Find the pressure that brings the volume per atom of TaSbO5 (I4mm) to 18.5 Å³ within 0.1 Å³. Calculations use MACE-MPA-0 in MACE. Calculations can only be run at the following settings: 0, 3, 6 and 12 GPa.

Starting at 0 GPa, the calculation gives 19.0 Å³. The value so far is too high. Since pressure lowers the volume per atom, the next setting to try is 3 GPa, which gives 18.5 Å³. That is close enough to the target, so we stop here.